# Selection of crystals of two elements by shear modulus

The search seeks, among 8 crystals of two elements, one with a shear modulus of 67.4 GPa to within 1.0 GPa, calculating each candidate in turn with PBEsol in the unnamed plane-wave code. For each candidate, the volume per atom from earlier calculations is as follows.

```
candidate,volume per atom (Å³)
In2Ru (Fddd),17.972
Ga2Ru (P4/mmm),16.561
Y2Se3 (Immm),28.252
CoPb2 (I4/mcm),20.145
Co2C (Pnnm),8.784
AlNi2 (I4/mmm),11.226
Ta3Cu2 (I4/mmm),15.306
TiAs (rock salt),16.786
```

Candidates are selected according to a trend among crystals of two elements: earlier results show that a larger volume per atom mostly goes with a lower shear modulus.

Starting with Ga2Ru, the result is 72.8 GPa.

Too high, so the search turns to a larger volume per atom, choosing In2Ru (17.972 Å³), which gives 54.0 GPa.

A straight line through the last two results puts the target at a volume per atom of about 16.966 Å³. Of those left, TiAs comes nearest (16.786 Å³) and gives 68.0 GPa.

This meets the target of 67.4 GPa within the tolerance, so the crystal is the one looked for.